Goal: a mean nearest-neighbour distance of 1.7316 Å for LiPN2 (I-42d), within 0.0030 Å, by choosing the pressure. Method: r2SCAN, run in VASP. Only the settings 0, 5, 10, 15 and 20 GPa are open to us.

First run: at 0 GPa, the result is 1.7465 Å.

So far the value is too high. We know that pressure usually brings the atoms closer together. The search therefore moves to 10 GPa. The result is 1.7178 Å.

The last two runs define a straight line. That line hits the target at roughly 5.2 GPa. The run at 5 GPa, the nearest setting, gives 1.7305 Å.

The result is close enough to 1.7316 Å. The search is complete after three runs.

Below, each run appears once, in the order in which it was made.

\begin{tabular}{lr}
\hline
pressure (GPa) & mean nearest-neighbour distance (Å) \\
\hline
0 & 1.7465 \\
10 & 1.7178 \\
5 & 1.7305 \\
\hline
\end{tabular}